Search over shear strain between [001] and [110] for a target minimum direct gap of ZnCd3S4 (P-43m)

The aim was to find the shear strain between [001] and [110] at which the minimum direct gap of ZnCd3S4 (P-43m) reached 2.25 eV, within 0.01 eV. Each run was an HSE06@PBE calculation in GPAW 26.7.0. Before these calculations, all structures were relaxed with PBEsol. The calculations could be set up only at the following settings: 0, +1.5, +3 and +4.5 %.

At 0 %, the first result was 2.32 eV. The value from the first run, made at the edge of the available settings, was too high. This left settings on one side only. +3 % came next and gave 2.25 eV. The result matched the target of 2.25 eV within the tolerance, and no further runs were made.